The goal is to find the uniaxial strain along x that brings the pressure of HfB2 (P6/mmm) to -1.3 GPa, with a tolerance of 0.5 GPa. Each run is a PBE calculation in the unnamed code. Keep in mind that runs exist for -3, -2.5, -2, -1, +0.5, +1, +1.5, +2 and +2.5 % only.

Our first run is at +1 %. The result is -2.5 GPa.

At this point the result is too low, and stretching a crystal lowers the pressure in it. The search therefore continues with -2.5 %, which yields 7.1 GPa.

The linear estimate from the last two runs is about +0.56 %. Of the available settings, +0.5 % is nearest. It gives -1.3 GPa.

We are within the tolerance now, so the search stops here after three runs.